Which of 11 crystals of space group P-3m1 has a minimum direct gap of 1.286 eV within 0.060 eV? Candidates are calculated one after the other with r2SCAN in VASP. Geometry relaxation had been carried out with PBE+D3(BJ) and was not repeated here.

The following table lists the candidates with their mean atomic masses, which are known beforehand.

```
candidate  mean atomic mass (u)
Sn3Se2S4                     71
GaInSe2                      86
HfSnS4                       71
MgH2O2                       12
Mo2Se3S                      77
MgAl2SiO6                    20
PbBi4Te7                    161
MoTeSe                      101
Ga2S3                        47
ZrHfSe2S2                    82
W2Te3Se                     138
```

For crystals of space group P-3m1, earlier results indicate that a higher mean atomic mass mostly goes with a smaller minimum direct gap. The next candidate is chosen on this basis.

GaInSe2 is calculated first and gives 0.797 eV.

Too low. Moving to a lower mean atomic mass, the next run is Sn3Se2S4 (mean atomic mass 71 u), with a result of 1.244 eV.

The result matches the target, which identifies this crystal as the one sought and ends the search.